Search among crystals that contain ruthenium for a given density of states near the Fermi level

Of 8 crystals that contain ruthenium, the one whose density of states near the Fermi level equals 0.599 states/eV per atom to within 0.030 states/eV per atom is to be identified. Calculations are done singly, with PBE using the unnamed code.

The mean atomic mass is already known for every candidate and is listed below.

\begin{tabular}{lrr}
\hline
candidate & structure & mean atomic mass (u) \\
\hline
Sc2Pd3Ru3C2 & P-4m2 & 73.64 \\
CoRuSi4 & P4/mmm & 45.39 \\
RuWO4 & Cmmm & 58.15 \\
TaRu3 & Cu3Au type & 121.04 \\
NiRu3 & Cmc2\_1 & 90.48 \\
Fe2NiRu & P4/mmm & 67.86 \\
Ag2Ir3Ru5 & Cmmm & 129.78 \\
Pt3Ru5 & Pmm2 & 136.32 \\
\hline
\end{tabular}

In earlier work on crystals that contain ruthenium, crystals with a higher mean atomic mass have mostly shown a higher density of states near the Fermi level. The next candidate is chosen with this in mind.

1. For Ag2Ir3Ru5, the first candidate, the calculation gave 1.274 states/eV per atom.
2. The result exceeds the target. The next candidate is therefore Sc2Pd3Ru3C2, whose mean atomic mass is lower at 73.64 u. Its result was 0.549 states/eV per atom.
3. As the value is too low, the search moved to a higher mean atomic mass, choosing NiRu3 (90.48 u). The calculation gave 1.090 states/eV per atom.

After three runs, no crystal meeting the condition has been found. The results and the search rule together place the mean atomic mass of the wanted crystal between 73.64 u and 90.48 u, a range that no remaining candidate occupies. Nearest to the target of 0.599 states/eV per atom was Sc2Pd3Ru3C2, with 0.549 states/eV per atom.